For CuPt (R-3m), the strain along [0001] under uniaxial stress is sought at which the minimum optical phonon frequency equals 109.09 cm⁻¹ within 1.00 cm⁻¹. The search uses PBEsol as implemented in the unnamed plane-wave code. It should be borne in mind that the workflow permits runs at 0, +1.5, +3 and +4.5 % alone.

A first calculation at 0 % returns 116.42 cm⁻¹. The first run was made at one end of the range of settings, and its value came out too high. Only settings on one side of it therefore remain, so +3 % was run next, giving 102.57 cm⁻¹.

A straight line through the last two runs reaches the target at about +1.6 %. The nearest available setting is +1.5 %, which gives 109.41 cm⁻¹. That lies within tolerance of the target of 109.09 cm⁻¹, and the search stops after three runs.